Matching a wanted effective hole mass within crystals of space group I4/mmm

We are looking among 9 crystals of space group I4/mmm for one with an effective hole mass of 1.203 mₑ, give or take 0.050 mₑ. Each candidate is calculated separately with mBJ in VASP 6.6.1. Structure relaxation was done first, with r2SCAN, and the values here build on those structures.

Here is the band gap of each candidate, as found in earlier calculations.

```
candidate   band gap (eV)
Sr2SnO4              4.46
Sr2ZnP2              1.21
Th2TeN2              2.25
SiPb2O4              2.43
Rb2CaH4              5.28
Th2SeN2              2.64
Sc3Ga2N5             1.49
Zr2Pb3O7             3.11
Sr2Ca2As2O           1.85
```

In earlier results for crystals of space group I4/mmm, the effective hole mass was mostly larger where the band gap was larger. This tells us which candidate to try next.

First up is Rb2CaH4, which gives 3.089 mₑ. Too high, which points to a smaller band gap. Th2TeN2, at 2.25 eV, gives 0.430 mₑ. From the last two results, a straight line gives a band gap of about 3.13 eV. Closest among the rest is Zr2Pb3O7 at 3.11 eV, which gives 0.641 mₑ. Too low, which points to a larger band gap. Sr2SnO4, at 4.46 eV, gives 1.642 mₑ. So here is where the search ends. Going by the results so far and the rule we searched with, the crystal we want should have a band gap between 3.11 eV and 4.46 eV. None of the untried candidates falls in that window. The closest we got was Sr2SnO4, at 1.642 mₑ.